For NiPd2RuSi4 (Pm), the strain along [100] under uniaxial stress is sought at which a density of states near the Fermi level of 0.249 states/eV per atom is obtained, with a tolerance of 0.004 states/eV per atom. All runs were carried out with PBEsol in GPAW 26.7.0. Runs are possible at -2.4, -1.2, 0, +1.2 and +2.4 % only, and no other settings were considered.

Starting at −1.2 %, the calculation yields 0.289 states/eV per atom. With the value too high and the direction of change not yet known, a second setting, −2.4 %, is tried. This gives 0.315 states/eV per atom.

The last two runs define a straight line that meets the target near +0.6 %. The closest setting that can be used is +1.2 %, which gives 0.248 states/eV per atom. The result therefore agrees with the target of 0.249 states/eV per atom within the tolerance, so no further runs were made. In total, three runs were required.